A target lattice parameter a of 3.20 Å for ZrHfTaN3 (P3m1), within 0.01 Å, is approached by varying the pressure, with each run computed using PBE in the unnamed code. Calculations were restricted to 0, 5, 10 and 20 GPa.

An initial run at 5 GPa yields 3.18 Å. 0 GPa was tried next, because the value so far was too low and pressure usually shortens the lattice parameters. It gave 3.20 Å. The tolerance is therefore satisfied, and the search was completed after two runs.